The goal is a minimum direct gap of 3.231 eV, within 0.200 eV. We test 11 crystals of space group C2/m one by one, using HSE06 in the unnamed plane-wave code. The table lists the formation energy of each candidate, taken from earlier calculations.

```
candidate      formation energy (eV/atom)
Ba2TaBiO6                          -2.576
Sn5PbTe6                           -0.304
MgAs2O6                            -1.503
Ca2Ge3O8                           -2.228
MgTa2O6                            -2.895
Ba5SeS4                            -2.310
Ba2SrCaLi4Bi4                      -0.972
Ti3Pb2O8                           -2.570
Ga2O3                              -1.958
SnPb3Te4                           -0.418
MgBi2O6                            -1.010
```

This trend holds for crystals of space group C2/m in earlier results: a higher formation energy mostly means a smaller minimum direct gap. It guides the next choice.

For Ba2TaBiO6, the first candidate, the minimum direct gap is 3.599 eV. Too high, so a crystal with a higher formation energy is tried: Ba5SeS4, at -2.310 eV/atom, which gives 3.163 eV. It meets the target within the tolerance. The search ends after two runs.